The elastic constant C44 of 14 crystals that contain bismuth is calculated one candidate at a time, with MACE-MPA-0 in MACE 0.3.16, until one reaches 24 GPa within 2 GPa. Values of the formation energy, taken from earlier calculations, are listed for all candidates.

```
candidate      structure  formation energy (eV/atom)
Sc3BiO6               R3                     -3.0601
NaTiSnBiO6            R3                     -2.1216
LiNbAgBiO6            R3                     -1.6297
LaAlBi2O6             R3                     -2.2627
NaZr2BiO6          Fm-3m                     -2.4995
AuRhBi4             I422                     -0.0349
LaLuBiSb             R3m                     -1.0256
Li2NbBiO6            R-3                     -1.9702
FeMoBiP             P3m1                     -0.0089
BaMg2Bi2           P-3m1                     -0.6137
KBi2         cubic Laves                     -0.2776
LaMgBiSb          P4/nmm                     -0.7162
CuPdSnBi            P3m1                     -0.1898
Tl2SnBiAsS6           P3                     -0.3337
```

Within crystals that contain bismuth, earlier results show formation energy and elastic constant C44 mostly moving in opposite directions, a higher formation energy with a lower elastic constant C44. This guides the search.

1. First candidate: NaTiSnBiO6. Its elastic constant C44 comes out as 66 GPa.
2. Too high. Next is a crystal with a higher formation energy: KBi2, at -0.2776 eV/atom. It gives 9 GPa.
3. Following a linear estimate, the target should lie at a formation energy of about -0.7629 eV/atom. No remaining crystal is closer to this than LaMgBiSb, at -0.7162 eV/atom. Its result is 24 GPa.

That is close enough to the target, and this crystal is the one looked for.